Which of 11 films that contain silicon has an ionisation energy of 5.7 eV, within 0.2 eV, is determined with PBE in CP2K 2026.2, the ionisation energy being calculated for one candidate at a time. Relaxation of the structures had been carried out beforehand with PBEsol. For each candidate, the band gap from earlier calculations is shown in the table.

| candidate | crystal structure | film | band gap (eV) |
|---|---|---|---|
| SiGeO4(001) | C2 | 19.0 Å | 2.812 |
| LaNbSi2O8(100) | I-4m2 | 6.9 Å | 2.519 |
| TiSiC2(10-10) | P6_3mc | 11.2 Å | 0.542 |
| Si3N4(0001) | – | 7 Å, N at the surface | 1.948 |
| HfSiO4(110) | F-43m | 5.8 Å | 0.856 |
| Mg2Si(111) | antifluorite | 7.3 Å | 1.011 |
| CaMgSi(001) | Pnma | 4.1 Å | 0.545 |
| SiGe2C(11-20) | P3m1 | 3.5 Å | 0.448 |
| Ti2SiO3(11-20) | – | 8 Å, Si at the surface | 0.371 |
| Si3Ge2Sn(010) | Imm2 | 8.1 Å, H-capped | 0.887 |
| ZrSiC2(10-10) | P6_3mc | 8.5 Å | 0.208 |

Among films that contain silicon, a higher ionisation energy is mostly seen where the band gap is larger, according to earlier results. This guides the selection.

The first candidate is ZrSiC2(10-10), for which an ionisation energy of 3.1 eV is obtained. This is too low, so a crystal with a larger band gap is taken next: Si3N4(0001), with 1.948 eV. It gives 6.0 eV. Too high a value is obtained, so the search moves to a smaller band gap. For Mg2Si(111), with 1.011 eV, the result is 3.4 eV. From the results so far and the rule that guided the search, the wanted crystal is expected to have a band gap between 1.011 eV and 1.948 eV. No untried candidate falls in this range, so the search is ended here. The closest result was obtained for Si3N4(0001), with 6.0 eV.